# A crystal with a chosen density among crystals of three elements

Which of 15 crystals of three elements has a density of 10.02 g/cm³, within 0.20 g/cm³? We calculate the density for one candidate at a time, using PET-OMAD-S in UPET.

We already know the mean atomic mass for all candidates. The table shows these values.

```
candidate	mean atomic mass (u)
Li3BiO4 (Pmn2_1)	36.72
Ca2MgSe3 (P-3m1)	56.90
BaCd2As2 (P-3m1)	102.40
In2SbN (R3m)	91.35
ScTaGe4 (F222)	86.07
Si2N2O (Cmc2_1)	20.04
Al3InAg4 (P-6m2)	78.41
Nb2AsP (Pmm2)	72.93
TaNb3Se6 (Pm)	93.35
Ga5Sb4As (P4/mmm)	91.06
Al2CuRu3 (P-3m1)	70.12
Ta2WSi6 (C222)	79.36
Mg2AgRh (Heusler)	64.85
Sr2OsH6 (Fm-3m)	41.28
TiTaNb2 (Heusler)	103.66
```

Among crystals of three elements, a higher mean atomic mass mostly goes with a higher density. This is known from earlier results. It guided my choice.

For In2SbN, the first candidate, we get 6.42 g/cm³. That value is too low. We move to a higher mean atomic mass and take TiTaNb2, whose mean atomic mass is 103.66 u. The result is 9.99 g/cm³. It meets the target within the tolerance. The search needed two runs to find this crystal.